For WMoO6 (P4/mmm), the question is which pressure brings the density to 5.72 g/cm³, within 0.02 g/cm³. Runs with PBEsol in GPAW 26.7.0 settle it. We are restricted to the settings 0, 5, 10 and 15 GPa, since these are the only ones for which calculations can be run.

We begin at 15 GPa and obtain 6.05 g/cm³. It helps here to recall that pressure raises the density. The value obtained so far is too high, so the next run uses 10 GPa, on the side this indicates, and yields 5.95 g/cm³. Drawing a straight line through the last two results, we expect the target at about -1.5 GPa. The closest setting we can use is 0 GPa. It gives 5.72 g/cm³. The target of 5.72 g/cm³ is thus met within the tolerance, and the search ends.